### Looking through gallium-doped crystals for a set value of change in volume per atom

We are looking for a crystal with a change in volume per atom of 0.83 %, give or take 0.06 %, among 14 gallium-doped crystals. Each candidate is calculated in turn with LDA, using GPAW 26.7.0.

Earlier calculations give the following values of distance to the site's neighbours for the candidates.

```
candidate,crystal structure,defect,mean distance to neighbours (Å)
InMo3Se3,P6_3/m,"Ga-doped, cell of 28 atoms",3.3004
LiCd,Fd-3m,"Ga-doped, cell of 32 atoms",2.7816
SiGe2,Pmn2_1,"Ga-doped, cell of 24 atoms",2.3996
RbMnF3,cubic perovskite,"Ga-doped, cell of 40 atoms",2.1601
Si5Ge3,P-43m,"Ga-doped, cell of 32 atoms",2.4022
Ge,Ia-3,"Ga-doped, cell of 32 atoms",2.4562
Si7Ge3,R3m,"Ga-doped, cell of 30 atoms",2.4068
Y2Ti2SiGe,P4mm,"Ga-doped, cell of 24 atoms",2.8464
Si4Ge5Sn,Cm,"Ga-doped, cell of 30 atoms",2.4155
Cd2AsBr,R3m,"Ga-doped, cell of 28 atoms",2.3940
Si7Ge,R3m,"Ga-doped, +1% biaxial strain in the (0001) plane, cell of 32 atoms",2.3917
Al3BAs4,R3m,"Ga-doped, cell of 32 atoms",2.4056
Ge6SnPb,P3m1,"Ga-doped, cell of 32 atoms",2.4971
Si5Sn,P3m1,"Ga-doped, cell of 24 atoms",2.4375
```

Previous results suggest that, for gallium-doped crystals, the change in volume per atom is mostly smaller where the distance to the site's neighbours is larger. Candidates are picked with this in mind.

The calculation for Ga-doped Si7Ge3, the first candidate, gives 0.42 %.

The value falls short, so we pick Ga-doped RbMnF3, with a smaller distance to the site's neighbours of 2.1601 Å. Result: 0.79 %.

That matches the target of 0.83 %. Search closed after two runs.